**Choice of pressure for a target density of BaAl2SnO6 (P4/mmm)**

We search for the pressure that brings the density of BaAl2SnO6 (P4/mmm) to 6.633 g/cm³, within 0.020 g/cm³, using r2SCAN calculations in GPAW 26.7.0. The available settings are limited to 0, 4, 8 and 12 GPa.

At 0 GPa, the first run yields 6.262 g/cm³. The value so far is too low. Since pressure raises the density, the next setting is 8 GPa, which gives 6.521 g/cm³.

A linear estimate from the last two runs gives about 11.5 GPa. The closest setting available is 12 GPa, which yields 6.638 g/cm³. With the target of 6.633 g/cm³ met within tolerance, no further run is needed. The search took three runs.

The runs, listed in the order in which they were made:

| pressure (GPa) | density (g/cm³) |
|---|---|
| 0 | 6.262 |
| 8 | 6.521 |
| 12 | 6.638 |